Our task is to find the biaxial strain in the (001) plane for which the in-plane stress of Al3InO6 (Cm) comes to 1.54 GPa, allowing a deviation of 0.30 GPa. The calculations are done with PBE+D3(BJ) in SIESTA. Keep in mind that the search is limited to the settings -1, -0.5, +0.5 and +1 %, because runs can only be carried out at these.

To start, we try -0.5 %, which gives -1.34 GPa. The result so far is too low. Since more stretching needs more tensile stress, the next setting should lie on the side that corrects this, so we ran +0.5 %, which gave 1.39 GPa. At +0.5 % we get 1.39 GPa, close enough to 1.54 GPa, so the search ends after two runs.